Finding a crystal with a set maximum zone-centre phonon frequency without LO shift among crystals of space group Pmm2 that contain arsenic

Aim: among 10 crystals of space group Pmm2 that contain arsenic, find one with a maximum zone-centre phonon frequency without LO shift of 296.5 cm⁻¹ (tolerance 10.0 cm⁻¹). Each candidate is calculated in turn with PBE, using VASP.

From previous calculations, the bulk modulus of each candidate is as follows.

```
candidate    bulk modulus (GPa)
Al3Ga3AsP5                   77
CaMgAsI                      24
Al4SbAsP2                    68
Ca3SbAs                      28
AlGaIn2AsP3                  65
AlBSbAs                      75
Al4As3P                      71
Al3BAs2P2                    85
AlInBiAs                     43
GaInBiAs                     41
```

Earlier results for crystals of space group Pmm2 that contain arsenic show that those with a higher bulk modulus mostly have a higher maximum zone-centre phonon frequency without LO shift. Used this to choose the next candidate.

First candidate: AlBSbAs, maximum zone-centre phonon frequency without LO shift 544.7 cm⁻¹. The value is too high, so the next pick has a lower bulk modulus. Ca3SbAs, with 28 GPa, gives 233.4 cm⁻¹. A straight line through the last two results puts the target at a bulk modulus of about 38 GPa. Nearest of those left is GaInBiAs, at 41 GPa, and it gives 199.5 cm⁻¹. The result for GaInBiAs runs counter to the rule and away from the target, which shows the bulk modulus is not all that matters. The search goes on. Since the last result is too low, tried AlGaIn2AsP3 (a higher bulk modulus, 65 GPa) and got 377.7 cm⁻¹. That is above the target. Moved to a lower bulk modulus with AlInBiAs, at 43 GPa. Result: 298.9 cm⁻¹. Match found: this is the crystal that was looked for. Search closed.